# A wanted formation energy among crystals that contain scandium

The question is which of 8 crystals that contain scandium comes within 0.09 eV/atom of a formation energy of -1.36 eV/atom. Calculations with PBE in VASP check one candidate at a time.

Earlier calculations supply the mean nearest-neighbour distances listed here for all candidates.

```
candidate,structure,mean nearest-neighbour distance (Å)
ScFeRh,Imma,2.6144
Sc4GaN5,R-3m,2.2305
LaSc3N4,Cmmm,2.3226
LuScTaNbO8,P2,1.9694
La2ScTiO6,I4/m,2.1175
ScIn2Cu3O6,C2/m,1.9327
ScTaS2,P-6m2,2.5086
ScAlN2,C2,2.0821
```

Among crystals that contain scandium, earlier results show that a larger mean nearest-neighbour distance mostly goes with a higher formation energy. This guides the choice.

The first calculation treats LuScTaNbO8 and yields -3.20 eV/atom. Since the value is too low, we choose ScTaS2, whose mean nearest-neighbour distance is larger at 2.5086 Å. Its result is -0.96 eV/atom. The result exceeds the target. We move to a smaller mean nearest-neighbour distance and pick LaSc3N4 (2.3226 Å), which gives -1.58 eV/atom. After three runs, no candidate remains in the expected range. Judging by the results and the rule behind the search, the wanted crystal should have a mean nearest-neighbour distance between 2.3226 Å and 2.5086 Å. No untried crystal lies there. The closest result comes from LaSc3N4, with -1.58 eV/atom.